Finding the biaxial strain in the (001) plane at which Hf4Al6AgAu (C2/m) reaches a wanted in-plane stress

This search targets an in-plane stress of 5.187 GPa (within 0.600 GPa) for Hf4Al6AgAu (C2/m), varying the biaxial strain in the (001) plane. All runs use MACE-MPA-0 in MACE. Runs can be performed at -2, -1, +1 and +2 %, but not at any intermediate setting.

At +1 %, the first result is 2.667 GPa.

Because more stretching needs more tensile stress, a value that is too low points toward +2 %. That run gives 5.038 GPa.

This lies within the tolerance, which completes the search.